**Volume per atom of V2WMoS8 (Pmm2) as a function of biaxial strain in the (010) plane**

Calculations with PBE+D3(BJ) in VASP 6.6.1 are used to determine the biaxial strain in the (010) plane at which V2WMoS8 (Pmm2) has a volume per atom of 16.6 Å³, within 0.1 Å³. Runs can be carried out at -1.6, -0.8, 0, +0.8 and +1.6 %, and at no other settings.

At 0 %, the initial calculation yields 16.9 Å³. Given that stretching a crystal usually gives it more volume, and that the present value is too high, the setting -1.6 % follows. Its result is 16.4 Å³.

A linear estimate based on the last two results gives about -0.96 %. At -0.8 %, the nearest available setting, the value is 16.6 Å³. With this value inside the tolerance, no further runs are needed.